### Finding the biaxial strain in the (100) plane at which CoPtSiGe (Pm) reaches a chosen mean nearest-neighbour distance

In this example we ask at which biaxial strain in the (100) plane the mean nearest-neighbour distance of CoPtSiGe (Pm) reaches 2.328 Å, within 0.002 Å. We answer the question with calculations using PBEsol in VASP. It should be kept in mind that runs are possible at -1.5, 0, +1.5 and +3 % and at no other settings.

To begin with, we try -1.5 %, and the result is 2.320 Å. The value so far is too low. We know that stretching a crystal usually moves its atoms apart, so the next setting to try is 0 %. It gives 2.329 Å. The result meets the target of 2.328 Å within the tolerance, and no further runs are needed. If we interpolate between the results, we find that exactly 2.328 Å would be obtained at approximately -0.17 %.